We want the biaxial strain in the (0001) plane at which the basal-plane phonon-limited resistivity at 300 K of Ni3Sn2S2 (R-3m) comes to 39.72 μΩ cm, give or take 0.30 μΩ cm. Calculations with PBEsol in the unnamed code should tell us. For this study, runs are limited to -0.75, 0, +0.75 and +1.5 %, with nothing in between.

At 0 %, the first result is 34.58 μΩ cm. Too low so far. One run is not enough to know which way to go, so a second one at +1.5 % follows, giving 39.64 μΩ cm. Good enough: it is inside the tolerance band around 39.72 μΩ cm, so no further runs are needed.